Here's the question: at which biaxial strain in the (0001) plane does the volume per atom of Ga2In2Se3S (P3m1) reach 26.407 Å³, to within 0.070 Å³? We answer it with PBE+D3(BJ) calculations in VASP 6.6.1. Here the choice is fixed in advance: a run is possible at -2, -1, 0, +1 and +2 % and at no other setting.

At 0 %, the first calculation comes out at 26.043 Å³.

We are too low at this point. The physics helps here: stretching a crystal usually gives it more volume. So we move to +2 %, and that gives 26.687 Å³.

Drawing a straight line through these two points, the target falls at roughly +1.1 %. We go to +1 %, the closest setting we can use, and get 26.378 Å³.

That is within the tolerance, so we stop.